Which biaxial strain in the (10-10) plane puts the band gap of AlSb (wurtzite) at 1.508 eV, within 0.010 eV? Calculations with HSE06@PBE in GPAW 26.7.0 settle it. All structures had been relaxed with PBEsol before these runs. Runs are only available at -2.25, -1.5, -0.75 and 0 %.

A first run at 0 % gives 1.580 eV.

The value from the first run, at the edge of the available settings, is too high. That leaves one direction only, and -1.5 % gives 1.427 eV.

Drawing a straight line through the last two results gives about -0.71 %. At -0.75 %, the closest setting, the result is 1.510 eV.

That meets the target of 1.508 eV within the tolerance, so no further runs are needed.